# Control of the mean nearest-neighbour distance of SiGe (wurtzite) by biaxial strain in the (10-10) plane

The target is a mean nearest-neighbour distance of 2.404 Å ± 0.001 Å for SiGe (wurtzite). The required biaxial strain in the (10-10) plane is found from PBEsol runs in GPAW 26.7.0. The accessible settings are restricted to 0, +0.8, +1.6 and +2.4 %.

The run at 0 % returns 2.401 Å. The value is too low. Since stretching a crystal usually moves its atoms apart, the next setting is +1.6 %, which gives 2.408 Å.

From a straight line through the last two points, the target lies near +0.69 %. The run at +0.8 %, closest to it, yields 2.404 Å. This is within tolerance of the target, and no further runs are needed.

Runs are summarized below in the sequence in which they were carried out.

<table>
<tr><th>strain (%)</th><th>mean nearest-neighbour distance (Å)</th></tr>
<tr><td>0</td><td>2.401</td></tr>
<tr><td>1.6</td><td>2.408</td></tr>
<tr><td>0.8</td><td>2.404</td></tr>
</table>